ZrTiVN3 (P3m1): volume per atom against biaxial strain in the (0001) plane

Problem: find the biaxial strain in the (0001) plane for which the volume per atom of ZrTiVN3 (P3m1) equals 9.932 Å³ within a tolerance of 0.010 Å³. Calculations use PBEsol in VASP. Consider only 0, +0.8, +1.6 and +2.4 %, since runs at any other setting are not possible here.

Start with 0 %. The result is 9.840 Å³. The value so far is too low. Since stretching a crystal usually gives it more volume, the next setting is +0.8 %. It gives 9.930 Å³. The tolerance is satisfied, and the search is complete.